# Finding a wanted work function within films with (100) faces that contain silicon

Among 13 films with (100) faces that contain silicon, one with a work function of 4.135 eV, within 0.060 eV, was sought. Candidates were calculated one after another with PBEsol in the unnamed code.

The table below records the mean nearest-neighbour distance of each candidate, taken from earlier calculations.

```
candidate,crystal structure,film,mean nearest-neighbour distance (Å)
CoAuSi2(100),Pmn2_1,7.0 Å,2.27
VGa2ReSi2(100),–,"8 Å, Ga at the surface",2.55
Pt2SiGe(100),Pmn2_1,5.5 Å,2.40
Pt4Si2GeSn(100),–,"7 Å, Sn at the surface",2.43
NiSi2(100),I4/mcm,11.0 Å,2.34
La2GaCo2Si(100),–,"8 Å, Ga at the surface",2.45
Co2Si(100),Pnma,7.2 Å,2.27
NiRuSi2(100),Pmn2_1,7.5 Å,2.30
ZrTiCoSi2(100),I-4m2,7.5 Å,2.44
NiPtSi(100),I-4m2,5.8 Å,2.33
Sc2AlSi2(100),P4/mbm,13.1 Å,2.54
MgGa2SiN4(100),I-42m,4.5 Å,1.81
VReSi2Ge2(100),–,"8 Å, Ge at the surface",2.56
```

For films with (100) faces that contain silicon, earlier results indicated that the work function was mostly smaller when the mean nearest-neighbour distance was larger. Candidates were picked on that basis.

Candidate 1, Sc2AlSi2(100), gave a work function of 3.590 eV. The result lay below the target. The next candidate, Pt2SiGe(100), had a smaller mean nearest-neighbour distance (2.40 Å) and gave 4.851 eV. A linear estimate from the last two results placed the target near a mean nearest-neighbour distance of 2.48 Å. The closest candidate left was La2GaCo2Si(100), at 2.45 Å, which gave 3.246 eV. The last two results, joined by a straight line, pointed to a mean nearest-neighbour distance of about 2.42 Å. Among the remaining crystals, Pt4Si2GeSn(100) was closest at 2.43 Å, giving 4.745 eV. Since the value exceeded the target, ZrTiCoSi2(100) was chosen for its larger mean nearest-neighbour distance of 2.44 Å. Its result was 4.140 eV. The match was found here, after five runs.